Calculations with PBEsol in GPAW are used to find the pressure at which HgGeO3 (R32) has a volume per atom of 11.8 Å³. A deviation of up to 0.1 Å³ is accepted. The search is limited to the settings 0, 3, 6 and 12 GPa, since runs are possible there and nowhere else.

The first run, at 3 GPa, gives 11.6 Å³.

The current result is too low, and pressure lowers the volume per atom. The search therefore continues with 0 GPa, which gives 11.8 Å³.

This result is close enough to the target, so no further run is needed.